# Looking for a target maximum atomic spin moment among crystals that contain palladium

The question here is which of 10 crystals that contain palladium has a maximum atomic spin moment of 1.8 μB, within 0.1 μB. We calculate the maximum atomic spin moment for one candidate at a time with LDA in VASP 6.6.1. For each candidate, the volume per atom is already known from earlier calculations:

```json
[
  {"candidate": "Mn2AuPd (Heusler)", "volume per atom (Å³)": 14.464},
  {"candidate": "Fe2NiPdPt2 (Cm)", "volume per atom (Å³)": 12.804},
  {"candidate": "Co3Pd3Sb2 (P4mm)", "volume per atom (Å³)": 13.717},
  {"candidate": "CoPdRu2Si2 (P-6m2)", "volume per atom (Å³)": 12.383},
  {"candidate": "Ni3Pd (Cu3Au type)", "volume per atom (Å³)": 11.186},
  {"candidate": "Ni3Pd (Pmm2)", "volume per atom (Å³)": 11.268},
  {"candidate": "FeHgPd2O4 (C2/m)", "volume per atom (Å³)": 12.435},
  {"candidate": "Mn3Pd3Si2Ge (P-6)", "volume per atom (Å³)": 13.427},
  {"candidate": "CoPd (R-3m)", "volume per atom (Å³)": 12.389},
  {"candidate": "Mn6GaPdN2 (Fm-3m)", "volume per atom (Å³)": 10.056}
]
```

Among crystals that contain palladium, a larger volume per atom has mostly gone together with a larger maximum atomic spin moment in earlier results, which helps guide the choice here.

Our first calculation is for Mn3Pd3Si2Ge. The result is 3.0 μB. The result is above the target, so we move to a smaller volume per atom and try CoPd, at 12.389 Å³. It gives 1.8 μB. This crystal meets the target of 1.8 μB within the tolerance, and the search ends.